Selecting from crystals of two elements by density

The question here is which of 9 crystals of two elements has a density of 6.689 g/cm³, within 0.400 g/cm³. The density is calculated one candidate at a time with PBEsol in Quantum ESPRESSO. Each candidate's mean atomic mass, which is known beforehand, is given below.

```
candidate  structure  mean atomic mass (u)
MgZn           Fd-3m                 44.84
CoGe2         I4/mmm                 68.06
ZrAu2         I4/mmm                161.72
CuSi       CsCl type                 45.82
MnS2           Fd-3m                 39.69
TaCu            R-3m                122.25
Ti2Pd         I4/mmm                 67.38
Bi2O3           P31c                 93.19
AgPd3           Cmmm                106.78
```

In earlier results for crystals of two elements, crystals with a higher mean atomic mass were mostly found to have a higher density. This is taken into account when selecting the next candidate.

1. We start with MnS2, which gives 3.857 g/cm³.
2. That is below the target, so we choose CoGe2, whose mean atomic mass of 68.06 u is higher. It gives 8.225 g/cm³.
3. From a linear estimate through the last two results, the target lies near a mean atomic mass of 58.08 u. The closest remaining candidate is Ti2Pd, at 67.38 u, which gives 7.194 g/cm³.
4. The result lies above the target. We therefore move to a lower mean atomic mass and calculate CuSi (45.82 u), which yields 5.837 g/cm³.

Taken together, the results and the search rule indicate that the wanted crystal should have a mean atomic mass in the range from 45.82 u to 67.38 u. None of the untried candidates has a mean atomic mass in this range, so the search stops here. Of all crystals computed, Ti2Pd came closest, with 7.194 g/cm³.